At which biaxial strain in its plane does the film height of BiSbTe3 (single layer) reach 7.57 Å, within 0.02 Å? This is answered with r2SCAN+D4 calculations in VASP. The available settings are limited to -3, -1.5, 0, +1.5 and +3 %.

First run, at 0 %: 7.47 Å. The result falls short of the target, but one point does not fix the direction. Second run at −3 %: 7.69 Å. By a linear estimate the target lies at about −1.4 %. The next run is at the nearest available setting, −1.5 %: 7.58 Å. This meets the target of 7.57 Å within tolerance, so no further runs are needed.